Candidates are 11 crystals that contain molybdenum. Want Fermi velocity at 6.606 ×10⁵ m/s, within 0.200 ×10⁵ m/s. rSCAN in VASP, one at a time. The table lists the volume per atom for each candidate. These values come from earlier calculations.

```
candidate,structure,volume per atom (Å³)
TaMo,Cmmm,16.700
NbMoCN,P3m1,10.775
AlMoN2,P3m1,11.082
IrMo,R-3m,14.862
W3Mo,R-3m,15.688
MoN,WC type,10.072
IrMo,CsCl type,15.314
HfMoCN,P3m1,11.097
TiMo,Cmmm,15.779
NbMoSiC,P3m1,13.250
ReMo3,P4/mmm,15.410
```

Earlier results on crystals that contain molybdenum: volume per atom and Fermi velocity mostly rise together. A larger volume per atom usually means a higher Fermi velocity. This guides which candidate to try.

First calculation, HfMoCN: 3.582 ×10⁵ m/s. Under target, so larger volume per atom next. Candidate IrMo (R-3m), volume per atom 14.862 Å³. Result: 6.600 ×10⁵ m/s. So this crystal meets the target of 6.606 ×10⁵ m/s. Search finished after two runs.